For CoCu (C2/m), the thickness of a film with (100) faces is sought that gives a mean nearest-neighbour distance of 2.4082 Å, with a tolerance of 0.0020 Å. All runs use PET-OMat-S in UPET. Only the settings 4.1, 8.2, 12.3 and 16.5 Å are available for the calculations.

The first run is made at 16.5 Å and gives 2.4408 Å. The first run used an end setting of the range and its result was too high, so only settings on one side remain. The next is 12.3 Å, which gives 2.4364 Å. Not far enough yet. The next setting, 4.1 Å, lies further in the same direction and returns 2.4073 Å. With this result inside the tolerance, the search is concluded.

The runs described above are listed below in the order in which they were carried out.

\begin{tabular}{lr}
\hline
thickness (Å) & mean nearest-neighbour distance (Å) \\
\hline
16.5 & 2.4408 \\
12.3 & 2.4364 \\
4.1 & 2.4073 \\
\hline
\end{tabular}